We want the share of S replaced by Se at which GaAg2BS4 (I-4) has an electronic permittivity of 7.0, to within 0.1. The runs below use r2SCAN in the unnamed plane-wave code. Only the settings 0, 25, 50, 75 and 100 % can be used here, so any value in between has to be judged from these runs.

Run 1 is at 0 % and yields 6.7. Starting from an extreme setting, the first result was too low. Settings on that side are exhausted by definition, so we move inward to 50 %. The result there is 7.3. A straight line through the last two runs reaches the target at about 25 %. The nearest available setting is 25 %, which gives 7.0. This is acceptably close to the target of 7.0, so the search is complete.

The runs described above are listed here in the order in which they were carried out.

| share replaced (%) | electronic relative permittivity |
|---|---|
| 0 | 6.7 |
| 50 | 7.3 |
| 25 | 7.0 |